Which of 8 films with (110) faces that contain selenium has an electron affinity of 3.26 eV, to within 0.05 eV? To answer this, the electron affinity is calculated for individual candidates in turn, using HSE06 in VASP 6.6.1. The geometries were taken from an earlier relaxation with r2SCAN. The following table summarises the band gap of the candidates, taken from earlier calculations.

```json
[
  {"candidate": "InAgSe2(110)", "crystal structure": "I-42d", "film": "8.6 Å", "band gap (eV)": 1.99},
  {"candidate": "PbSe(110)", "crystal structure": "rock salt", "film": "8.8 Å", "band gap (eV)": 1.72},
  {"candidate": "ZnCu2GeSe2S2(110)", "crystal structure": "Pmn2_1", "film": "10.0 Å", "band gap (eV)": 2.11},
  {"candidate": "TlCuSe2(110)", "crystal structure": "I-42d", "film": "6.2 Å", "band gap (eV)": 0.84},
  {"candidate": "GaCuSe2(110)", "crystal structure": "I-42d", "film": "4.0 Å", "band gap (eV)": 3.07},
  {"candidate": "InCuSe2(110)", "crystal structure": "I-42d", "film": "8.2 Å", "band gap (eV)": 1.59},
  {"candidate": "SnSe(110)", "crystal structure": "rock salt", "film": "12.6 Å", "band gap (eV)": 0.99},
  {"candidate": "HgSe(110)", "crystal structure": "zinc blende", "film": "10.9 Å", "band gap (eV)": 0.99}
]
```

Among films with (110) faces that contain selenium, a larger band gap has in earlier results mostly gone with a smaller electron affinity. The choice of candidates is guided accordingly.

Starting with InCuSe2(110), the calculation yields an electron affinity of 4.10 eV. With the result too high, a candidate with a larger band gap is selected, namely GaCuSe2(110) at 3.07 eV. It yields 3.25 eV. This crystal matches the target of 3.26 eV within the tolerance. The search ends after two runs.